Finding the pressure at which Cu2AgSb (F-43m) has the desired lattice parameter a

This search concerns Cu2AgSb (F-43m): which pressure brings its lattice parameter a to 6.39 Å, within 0.01 Å? Each run is a calculation with PBEsol in SIESTA. The runs are restricted to the settings 0, 2, 4 and 6 GPa. Intermediate values cannot be computed.

The initial run at 6 GPa gives a value of 6.29 Å. As pressure usually shortens the lattice parameters, and the present result is too low, the setting 2 GPa lies on the appropriate side. Its run gives 6.35 Å. A linear estimate through the two latest runs gives about -0.7 GPa. The run at the nearest setting, 0 GPa, yields 6.39 Å. Since this is within the tolerance, the search is closed, having taken three runs in total.

A summary of the runs, in the sequence in which they were made, is given below.

| pressure (GPa) | a (Å) |
|---|---|
| 6 | 6.29 |
| 2 | 6.35 |
| 0 | 6.39 |